## Screening crystals of space group P4mm for a target shear modulus

This study searches among 9 crystals of space group P4mm for one with a shear modulus of 45 GPa, to within 3 GPa, calculating candidates one by one with PET-OMat-S in UPET.

For each candidate, the volume per atom has been computed before. The following table lists these values.

| candidate | volume per atom (Å³) |
|---|---|
| TiAlInCu | 16.39 |
| Nb2CrMoN2 | 12.00 |
| FeCo3Ni3Ge | 11.15 |
| Cd3CoAgRu3 | 16.50 |
| Hf2V2SiGe | 16.33 |
| CoNi2RuSi8 | 13.64 |
| AlRhRuMo | 14.16 |
| Al3CuPtRh3 | 13.60 |
| TiVMnCo | 12.49 |

Previous work on crystals of space group P4mm indicates that a larger volume per atom usually accompanies a lower shear modulus. This relation helps decide which candidate to try next.

1. The first candidate is Al3CuPtRh3, and its shear modulus comes out as 79 GPa.
2. As the result exceeds the target, we turn to a crystal with a larger volume per atom, namely Hf2V2SiGe (16.33 Å³), which yields 62 GPa.
3. To bring the value down toward the target, we move to a larger volume per atom with Cd3CoAgRu3, whose volume per atom is 16.50 Å³. Its result is 45 GPa.

The result falls within the tolerance, so this crystal is the one sought, found after three runs.